A density of states near the Fermi level of 1.8 states/eV per atom, within 0.1 states/eV per atom, is to be found among 9 crystals of space group Immm. Calculations with LDA (VWN) in FLEUR MaX-R8.1 are carried out for one candidate at a time. Prior to these calculations, the structures had been relaxed with PBE. Values of the mean atomic mass, known beforehand for every candidate, are collected in the following table.

```
candidate  mean atomic mass (u)
Hf2MoN3                   82.49
Pt2Ir                    194.13
W2MoN3                    84.28
Pt2Ru                    163.74
Pd3Pt2                   141.88
ZrNb2N3                   53.18
Nb3CN2                    53.12
VNi2                      56.11
Ti3CN2                    30.60
```

Among crystals of space group Immm, earlier results indicate that the density of states near the Fermi level is mostly higher where the mean atomic mass is higher. The candidates are selected with this in mind.

1. A value of 0.4 states/eV per atom results for Hf2MoN3, the first candidate.
2. The value is too low. The next candidate is therefore Pt2Ir, whose mean atomic mass is higher, at 194.13 u, and for which 1.7 states/eV per atom is obtained.

This crystal is therefore the one that was sought, and the search ends.